## Selecting from crystals of space group I-42d that contain sulfur by longitudinal speed of sound

The question was which of 12 crystals of space group I-42d that contain sulfur came to a longitudinal speed of sound of 2.40 km/s, within 0.10 km/s. Candidates were calculated one after the other with PBEsol in VASP.

Earlier calculations had given the volume per atom for every candidate. These values are listed below.

| candidate | volume per atom (Å³) |
|---|---|
| SnS2 | 27.504 |
| LiGaS2 | 19.696 |
| CuBS2 | 13.778 |
| CuInS2 | 20.778 |
| NaGaS2 | 22.430 |
| ZnBeS2 | 16.501 |
| Be2SeS | 15.495 |
| TlAgS2 | 24.902 |
| Cd2SeS | 26.456 |
| Mg2TeS | 27.390 |
| KGaS2 | 24.727 |
| AlCuS2 | 18.073 |

Previous results for crystals of space group I-42d that contain sulfur had shown that the longitudinal speed of sound was mostly lower where the volume per atom was larger. This was used to pick candidates.

1. The first crystal calculated was Mg2TeS, with a result of 4.56 km/s.
2. Since the value was too high, the next candidate needed a larger volume per atom. SnS2, at 27.504 Å³, was run and gave 2.44 km/s.

Its result lay within the tolerance, so this was the crystal looked for. The search ended after two runs.